Exercise: which of 14 crystals of space group P3m1 that contain carbon has a formation energy of 0.5003 eV/atom, within 0.0500 eV/atom? The formation energy is calculated with PBEsol in SIESTA 5.4.2, one candidate at a time.

Earlier calculations give the volume per atom of each candidate. They are listed below.

```
candidate,volume per atom (Å³)
TiNb2SiC4,12.83
TiGeSnC,18.56
TiSnPbC,21.03
Ge2Sn9C,30.15
Ti3Ta3Al2C4,12.70
Ge2Pb9C,34.62
Ga2CS,16.10
TiNbC,13.29
NbW2Mo3C6,10.42
Si2GeC,15.25
HfW2Mo3C6,10.59
TaSnPbC,21.15
GeSnCO,15.66
SnGeSiC,18.73
```

Among crystals of space group P3m1 that contain carbon, a larger volume per atom mostly goes with a higher formation energy. This is known from earlier results, and it guides our choice.

First we calculate TiNb2SiC4. This gives -0.0009 eV/atom. Too low. We move to a larger volume per atom and choose TiSnPbC (21.03 Å³). This gives 0.5316 eV/atom. This crystal is the one we were looking for.